Finding a wanted density of states near the Fermi level among crystals of space group Pmmm

This search asks which of 8 crystals of space group Pmmm has a density of states near the Fermi level of 0.527 states/eV per atom to within 0.004 states/eV per atom. Candidates are calculated one by one with WC, using FLEUR MaX-R8.1. The crystal structures were relaxed beforehand with LDA.

We already know the mean atomic mass of all candidates. It is listed here.

<table>
<tr><th>candidate</th><th>mean atomic mass (u)</th></tr>
<tr><td>Ti3TaSi4</td><td>54.61</td></tr>
<tr><td>LiCdAu2Pt4</td><td>161.70</td></tr>
<tr><td>TiMoSi2</td><td>50.00</td></tr>
<tr><td>TiVSi2</td><td>38.74</td></tr>
<tr><td>Hf2TiAlC4</td><td>59.98</td></tr>
<tr><td>HfTiSi2</td><td>70.63</td></tr>
<tr><td>TiTaSi2</td><td>71.25</td></tr>
<tr><td>TiNbSi2</td><td>49.24</td></tr>
</table>

Earlier results for crystals of space group Pmmm show that those with a higher mean atomic mass mostly have a lower density of states near the Fermi level. This guides the choice of candidates.

For LiCdAu2Pt4, the first candidate, the density of states near the Fermi level is 0.496 states/eV per atom. The result is below the target. Next is TiTaSi2, with a lower mean atomic mass of 71.25 u, which gives 0.526 states/eV per atom. This crystal is the one we were looking for.